Workflow record: minimum direct gap of SiGe (P3m1) controlled by pressure

At which pressure would the minimum direct gap of SiGe (P3m1) come to 1.93 eV, within 0.01 eV? This was determined by B3LYP calculations in the unnamed code. The workflow allowed runs at 0, 1.5, 3, 4.5 and 6 GPa and at no other settings.

The first run, at 1.5 GPa, gave 1.80 eV. Being too low, the first result alone did not indicate which way to move. A second run at 0 GPa gave 1.73 eV. Following a straight line through the last two points, the target was expected at about 4.3 GPa. The next run, at 4.5 GPa, gave 1.92 eV. The result lay close enough to the target of 1.93 eV, so the search stopped here.